We look for a crystal with a band gap of 1.68 eV within 0.30 eV among 16 crystals that contain fluorine. Each candidate gets its own G0W0@PBE calculation in VASP 6.6.1. The structures come from a prior relaxation with LDA. The table below lists the known mean atomic mass of each candidate.

| candidate | mean atomic mass (u) |
|---|---|
| Cs2YAgF6 (Fm-3m) | 57.7 |
| GeF2 (fluorite) | 36.9 |
| NaYF4 (R-3m) | 31.3 |
| NaBiF4 (R-3m) | 51.3 |
| NaGaF4 (R-3m) | 28.1 |
| CsBr2F (P4/mmm) | 77.9 |
| NaF (rock salt) | 21.0 |
| TiOF2 (P4/mmm) | 25.5 |
| CdF2 (fluorite) | 50.1 |
| NaBrF (I4/mmm) | 40.6 |
| AgBiF4 (R-3m) | 65.5 |
| BaCdAsF (P4/nmm) | 85.9 |
| K2SiF6 (Fm-3m) | 24.5 |
| NaTlF4 (R-3m) | 50.6 |
| PbF2 (fluorite) | 81.7 |
| CaF2 (fluorite) | 26.0 |

Among crystals that contain fluorine, a higher mean atomic mass mostly goes with a smaller band gap, according to earlier results. This guides our choice of candidates. TiOF2 comes first. Its band gap is 4.22 eV. Too high, so we turn to a higher mean atomic mass and pick NaBrF (40.6 u). The result is 3.42 eV. A straight line through the last two results places the target at a mean atomic mass of about 73.4 u. Among the remaining candidates, CsBr2F comes nearest, with 77.9 u, and gives 4.19 eV. CsBr2F goes against the rule of thumb and moves away from the target. The mean atomic mass alone does not decide, and we go on. Since the value is too high, we choose BaCdAsF, with a higher mean atomic mass of 85.9 u, and obtain 1.58 eV. With this the target 1.68 eV is reached, and this crystal is our answer. The search uses four runs.